This part searches for a value of the biaxial strain in the (0001) plane that brings the minimum direct gap of MoTeSe (P-6m2) to 0.52 eV. Results within 0.02 eV count as a match. The method is LDA, and the program is PySCF 2.15.1. Before these calculations, all structures were relaxed with PBE+D3(BJ). The set of possible settings is -1, 0, +1 and +2 %, and no others can be run.

The search begins at 0 %. Here the result is 0.71 eV. The result is above the target. With only one run, the direction is not yet known. A second run at -1 % gives 0.83 eV. A straight line through the last two runs reaches the target at about +1.6 %. The nearest available setting is +2 %. It gives 0.51 eV. The result matches 0.52 eV within the tolerance. So the search stops after three runs.